Using RPBE in VASP, runs at several settings of biaxial strain in the (001) plane are made until the volume per atom of SiC3 (P-4m2) lies within 0.03 Å³ of 8.44 Å³. Only the following settings are available: -2, -1, 0, +1 and +2 %.

Starting at 0 %, the result is 8.20 Å³. Known from physics: stretching a crystal usually gives it more volume. With the current value too low, the search moves to +2 % and obtains 8.46 Å³. Since this lies within the tolerance of the target value, no further runs are needed.